Which of 12 crystals of three elements has a Debye temperature of 408 K, within 10 K? To find out, we calculate the Debye temperature with PBEsol in VASP 6.6.1 for one candidate after another.

Earlier calculations give the mean nearest-neighbour distance for every candidate, as shown in the following table.

| candidate | structure | mean nearest-neighbour distance (Å) |
|---|---|---|
| Cu3Ag3Sn2 | P-6m2 | 2.7698 |
| CdCo3O4 | Pm-3m | 2.1757 |
| Nb6AlIr | Pm-3 | 2.6067 |
| GaSiO3 | P-31m | 1.8090 |
| CsLaS2 | R-3m | 3.0413 |
| LaAlO3 | R-3c | 2.0158 |
| In2HgS4 | I-4 | 2.4863 |
| NaLi3Cl4 | Pm-3m | 2.6163 |
| TiAlAg | P6_3/mmc | 2.6546 |
| Zr2CO | R-3m | 2.2858 |
| Ta3AlRu2 | P4/mmm | 2.7344 |
| SrCo2Si2 | I4/mmm | 2.4268 |

Among crystals of three elements, a larger mean nearest-neighbour distance has mostly gone with a lower Debye temperature in earlier results. We use this to pick the next candidate.

We start with GaSiO3. Its Debye temperature is 618 K. The result lies above the target, so the search moves to a larger mean nearest-neighbour distance. Zr2CO, at 2.2858 Å, gives 596 K. Since the result exceeds the target, the next choice is Cu3Ag3Sn2, whose mean nearest-neighbour distance of 2.7698 Å is larger. It yields 252 K. From a linear estimate based on the last two results, the target should lie at a mean nearest-neighbour distance of roughly 2.5503 Å. We take Nb6AlIr, whose mean nearest-neighbour distance of 2.6067 Å is nearest, and get 410 K. This crystal meets the target of 408 K, and the search stops after four runs.